Finding the strain along [11-20] under uniaxial stress at which MoP (WC type) reaches a target Fermi velocity

This section determines which strain along [11-20] under uniaxial stress brings the Fermi velocity of MoP (WC type) to 6.17 ×10⁵ m/s within 0.01 ×10⁵ m/s, using PBE in CP2K. Calculations are available only at -3, -2, -1 and 0 %.

Beginning at 0 %, the calculation returns 6.08 ×10⁵ m/s.

A value that is too low at the extreme setting of the range leaves only one direction open. The search continued with -2 % and obtained 6.22 ×10⁵ m/s.

A linear estimate from the last two runs places the target near -1.3 %. The closest setting that can be used is -1 %, and it yields 6.16 ×10⁵ m/s.

This meets the target 6.17 ×10⁵ m/s within the tolerance, and no further run is needed.